Finding a crystal with a wanted Young's modulus among crystals of space group Pmmm

There are 8 crystals of space group Pmmm to choose from, and the one wanted has a Young's modulus of 173.1 GPa, to within 7.0 GPa. Its Young's modulus is found by calculations with PBE in SIESTA 5.4.2, done for one candidate after another.

The following table shows the mean nearest-neighbour distance of the candidates, which is known from earlier calculations.

| candidate | mean nearest-neighbour distance (Å) |
|---|---|
| InNiAu2 | 2.87 |
| InAu2Pd | 2.92 |
| TiTaAl2 | 2.83 |
| TaCoRhRu | 2.69 |
| Ti2ZnSn | 2.81 |
| TiNbW2O8 | 2.00 |
| NiPtW2 | 2.63 |
| Al4NiCu2Pt | 2.57 |

For crystals of space group Pmmm, previous calculations suggest that a larger mean nearest-neighbour distance usually goes together with a smaller value of the Young's modulus. The search made use of this trend.

The search starts with TaCoRhRu, which gives 343.2 GPa. Since the result is above the target, a crystal with a larger mean nearest-neighbour distance is chosen next. This is InAu2Pd, whose mean nearest-neighbour distance is 2.92 Å, and it gives 85.2 GPa. The last two results give a straight line. The target lies at a mean nearest-neighbour distance of about 2.84 Å. Of the candidates left, TiTaAl2 is closest (2.83 Å). It gives 177.5 GPa. With this value inside the tolerance, this crystal is the one that was looked for.